# A target effective hole mass among crystals that contain nitrogen

The question: which of 8 crystals that contain nitrogen has an effective hole mass of 1.42 mₑ, within 0.05 mₑ? We calculate the effective hole mass with LDA in GPAW, one candidate at a time. Before these calculations, the crystal structures were relaxed with a different method, PBEsol. We start from known values. Earlier calculations give the following minimum direct gaps:

| candidate | minimum direct gap (eV) |
|---|---|
| NaCNO (R3m) | 4.358 |
| Si3N4 (P6_3/m) | 4.356 |
| ZnGeN2 (R-3m) | 0.953 |
| AgCNO (R3m) | 1.598 |
| Al2Ga3InN6 (P31m) | 2.204 |
| B2PN (P-4m2) | 0.383 |
| AlGaInN3 (P3m1) | 0.792 |
| ScAlN2 (P-4m2) | 2.812 |

The choice is guided by earlier results for crystals that contain nitrogen, in which those with a larger minimum direct gap mostly have a larger effective hole mass.

First up is B2PN, with an effective hole mass of 0.26 mₑ.

The value is too low. Going to a larger minimum direct gap, the next candidate is ScAlN2 at 2.812 eV, giving 1.85 mₑ.

The last two results, joined by a straight line, suggest a minimum direct gap of about 2.155 eV. Nearest among the rest is Al2Ga3InN6 with 2.204 eV, and it comes out at 0.51 mₑ.

Let's close this search. Our rule and the runs so far tell us the right crystal should sit between 2.204 eV and 2.812 eV in minimum direct gap. There is no remaining candidate in that interval. Of everything we computed, ScAlN2 came closest, with 1.85 mₑ.